Finding the biaxial strain in the (010) plane that gives HfSnO4 (P2_1/m) a target minimum direct gap

The target here is a minimum direct gap of 2.74 eV for HfSnO4 (P2_1/m), accepted within 0.01 eV. Runs at different values of the biaxial strain in the (010) plane are calculated with PBEsol in VASP 6.6.1 until one meets it. Only the settings -1, -0.5, 0, +0.5 and +1 % can be computed.

The search starts at 0 %, where the result is 2.69 eV. The value is too low. Since one run alone does not tell which direction raises it, a second run follows at +0.5 %, giving 2.64 eV. From the last two runs, a linear estimate puts the target at about -0.50 %. The run is made at -0.5 %, the nearest available setting, and gives 2.74 eV. This result is within the tolerance, so the search ends here.